Target for LaNi2Sn2 (I4/mmm): a lattice parameter a of 4.3363 Å, within 0.0050 Å. I vary the pressure and calculate each setting with PBEsol in VASP. The settings available to me are 0, 2, 4 and 8 GPa, and no others.

At 0 GPa the first run gives 4.4311 Å. The value so far is too high. Since pressure usually shortens the lattice parameters, I moved to 2 GPa, which gives 4.4040 Å. The linear estimate from the last two runs is about 7.0 GPa. Nearest setting available: 8 GPa. Result: 4.3345 Å. That is within the tolerance, so I stop here after three runs.